Search among crystals of two elements for a target elastic constant C11

Among 14 crystals of two elements, an elastic constant C11 of 159.99 GPa, within 10.00 GPa, is sought. Each candidate is calculated in turn with PET-OMAD-S in UPET. Values of the volume per atom, taken from earlier calculations, are listed for all candidates.

| candidate | structure | volume per atom (Å³) |
|---|---|---|
| Ni3N4 | Fd-3m | 8.73 |
| CuSe2 | Pa-3 | 18.35 |
| Nb3Pt | Pm-3n | 16.90 |
| LuSe | rock salt | 22.03 |
| GeSn | P3m1 | 28.70 |
| KN3 | R-3m | 20.27 |
| In4Se3 | R-3m | 25.28 |
| CaGe2 | CdI2 type | 22.47 |
| ZnBe5 | P6/mmm | 9.20 |
| NbCu | CsCl type | 14.76 |
| Al2Mo | CdI2 type | 14.90 |
| PbO | rock salt | 17.41 |
| CsSb2 | cubic Laves | 32.82 |
| TaP | rock salt | 15.78 |

The choice is guided by earlier results for crystals of two elements: a larger volume per atom usually comes with a lower elastic constant C11.

For Al2Mo, the first candidate, the elastic constant C11 is 262.55 GPa. This is too high, so the next candidate has a larger volume per atom: KN3, with 20.27 Å³. It gives 21.92 GPa. Drawing a straight line through the two most recent results points to a volume per atom of roughly 17.19 Å³. Among the candidates left, PbO lies closest, at 17.41 Å³, and its calculation returned 161.51 GPa. This meets the target within the tolerance, so the search ends here with this crystal.